Question: at which biaxial strain in the (010) plane does the band gap of MgGeN2 (P2_1/c) reach 3.82 eV, within 0.01 eV? I answer it with HSE06 calculations in VASP 6.6.1. Before these calculations I had relaxed all crystal structures with PBEsol. I can only run the calculations at -2, -1, 0, +1 and +2 %.

The first setting I try is 0 %. Result: 3.73 eV. Too low. With a single run I cannot tell the direction, so I make a second run at +1 %, which gives 3.67 eV. That went the wrong way, so I try -2 %, on the other side. It gives 3.82 eV. Close enough to 3.82 eV. I stop the search after three runs.